**NbN (NiAs type): locating a target density as a function of biaxial strain in the (0001) plane**

The biaxial strain in the (0001) plane at which the density of NbN (NiAs type) reaches 8.8 g/cm³, within 0.1 g/cm³, is determined from PBEsol calculations performed with VASP. No settings other than -2, -1, 0, +1 and +2 % were available for the calculations.

The search is started at 0 %, where 8.5 g/cm³ is obtained.
The value obtained so far was too low. Since stretching a crystal usually lowers its density, the search was moved to −1 %, where 8.6 g/cm³ was obtained.
A linear estimate from the last two runs places the target near −3.0 %, so the closest available setting, −2 %, is used next and yields 8.8 g/cm³.
This satisfies the target of 8.8 g/cm³: at −2 %, a value of 8.8 g/cm³ is obtained after three runs.